# Search among crystals of space group P6_3/mmc by maximum zone-centre phonon frequency without LO shift

Among 11 crystals of space group P6_3/mmc, the aim is a maximum zone-centre phonon frequency without LO shift of 149.49 cm⁻¹ within 20.00 cm⁻¹. Candidates are calculated one after another with PBEsol in SIESTA 5.4.2. For each candidate, earlier calculations provide the mean nearest-neighbour distance:

```
candidate  mean nearest-neighbour distance (Å)
NaAuSe                                  2.7964
GaAgO2                                  2.0274
MgAu3                                   2.8626
LaZnSi                                  2.6872
K2InAs                                  3.2361
WAs2                                    2.4823
Si                                      2.3611
ScN                                     2.1362
Hf2SN2                                  2.2378
YCrGe3                                  2.5663
ReB2                                    1.9598
```

Among crystals of space group P6_3/mmc, a larger mean nearest-neighbour distance has mostly gone with a lower maximum zone-centre phonon frequency without LO shift in earlier results, and the search uses this as a guide.

The search begins with GaAgO2, which gives 682.16 cm⁻¹.

For NaAuSe, chosen for its larger mean nearest-neighbour distance of 2.7964 Å after a result that was too high, the calculation gives 174.52 cm⁻¹.

According to a straight line through the last two results, the target corresponds to a mean nearest-neighbour distance near 2.8343 Å. MgAu3, whose mean nearest-neighbour distance of 2.8626 Å is closest among those left, yields 243.90 cm⁻¹.

With MgAu3, the result moved away from the target, so factors other than the mean nearest-neighbour distance play a part. The search goes on. Since the result is too high, the next candidate has a larger mean nearest-neighbour distance. K2InAs, with 3.2361 Å, gives 138.84 cm⁻¹.

That is close enough to 149.49 cm⁻¹, so the search stops after four runs.